# Finding the biaxial strain in the (001) plane that gives FeCo2Ni3 (P2/m) a chosen volume per atom

Calculations with LDA in VASP are used to find the biaxial strain in the (001) plane at which the volume per atom of FeCo2Ni3 (P2/m) comes to 10.342 Å³, within 0.010 Å³. Calculations can be run only at the settings 0, +0.5, +1 and +1.5 %, so the answer has to be taken from among these values.

The search starts at 0 %, with a result of 10.157 Å³. Here the value is too low, and stretching a crystal usually gives it more volume. This points to +0.5 % as the next setting, which yields 10.230 Å³.

A straight line through the last two runs reaches the target at about +1.27 %. The nearest available setting is +1.5 %, which gives 10.376 Å³. With the target between the results at +0.5 % and +1.5 %, the next setting is +1 %, inside that range. The result is 10.303 Å³. Between +1 % and +1.5 %, two neighbouring settings, the result passes the target of 10.342 Å³, yet neither run lands within the tolerance. The best available setting is +1.5 %, which gives 10.376 Å³. Joining the two results with a straight line suggests about +1.27 %.

The following table records each of these runs in sequence, from the first to the last.

```
strain (%)  volume per atom (Å³)
0                         10.157
0.5                       10.230
1.5                       10.376
1                         10.303
```